Which of the 12 films that contain hafnium has a surface energy of 4.1 J/m², to within 0.1 J/m²? The surface energy is calculated for one candidate at a time with LDA in Quantum ESPRESSO. The mean nearest-neighbour distance of each candidate is known from earlier calculations and is listed below.

| candidate | crystal structure | film | mean nearest-neighbour distance (Å) |
|---|---|---|---|
| ZrHfC2(110) | P4/mmm | 4.6 Å | 2.1831 |
| ZrHfN2(11-20) | P-6m2 | 4.7 Å | 2.0887 |
| Hf2Ti7(010) | Amm2 | 6.8 Å | 2.6733 |
| HfMoCN(11-20) | P3m1 | 5.9 Å | 2.0552 |
| Li2HfO3(100) | C2/m | 9.3 Å | 1.9850 |
| HfC(110) | rock salt | 14.5 Å | 2.2376 |
| HfSiO4(110) | I4_1/amd | 4.6 Å | 1.7148 |
| CaHfO2F2(11-20) | R3m | 3.7 Å | 2.0352 |
| Sr2HfTiO6(100) | I4/m | 8.3 Å | 2.0217 |
| HfTaN2(11-20) | P-6m2 | 7.5 Å | 2.0956 |
| HfTiO4(100) | P-42_1m | 9.3 Å | 1.8719 |
| ZrHf2C3(001) | Immm | 19.5 Å | 2.2540 |

Earlier results for films that contain hafnium show that those with a larger mean nearest-neighbour distance mostly have a higher surface energy, and this guides the choice of the next candidate. We begin with HfTaN2(11-20), which gives 3.0 J/m². The last result is short of the target, so the search moves to ZrHf2C3(001), which has a larger mean nearest-neighbour distance (2.2540 Å). It returns 4.1 J/m². This is the crystal the search was looking for, so it ends here.